Search over biaxial strain in the (100) plane for Co2NiRuSi8 (C2/m): the strain normal to the plane should come to -0.9 % within 0.2 %. Calculations: r2SCAN, VASP. Runs are limited to -2, -1, +1 and +2 %.

Run 1 at -2 % yields 2.0 %. The last result is too high, and a crystal that is stretched in a plane usually gets thinner across it. The next run therefore uses -1 % and gives 1.0 %. Drawing a straight line through the last two results gives about +0.9 %. +1 % is the nearest setting and yields -0.9 %. This is within the tolerance, so the search ends.